# Selection by minimum optical phonon frequency among crystals that contain mercury

Among 12 crystals that contain mercury, one with a minimum optical phonon frequency of 36 cm⁻¹, within 1 cm⁻¹, is sought. The minimum optical phonon frequency is calculated for one candidate at a time at the PBE+D3(BJ) level with VASP.

The bulk modulus of each candidate, as known from earlier calculations, is listed in the following table.

```
candidate	structure	bulk modulus (GPa)
HgICl	P-4m2	16
CdHgPCl	R3m	30
SrHgPBr	Pmm2	24
ZnHgI4	P-4m2	15
HgSnSe2	Cm	30
HgPBr	Cm	28
CdHgSeS	P3m1	53
ZnHgS2	P3m1	63
CdHgBr4	C2/m	19
CdHgI4	P-4m2	14
HgSe	P3_221	30
HgPbSe2	R3m	24
```

Earlier results for crystals that contain mercury show that a higher bulk modulus mostly goes with a higher minimum optical phonon frequency, and this trend is used to guide the choice of candidates.

1. CdHgI4 is calculated first and gives 17 cm⁻¹.
2. A higher bulk modulus is sought next because the value is too low, and HgSnSe2, with a bulk modulus of 30 GPa, gives 36 cm⁻¹.

This crystal is therefore the one sought, and the search was ended after two runs.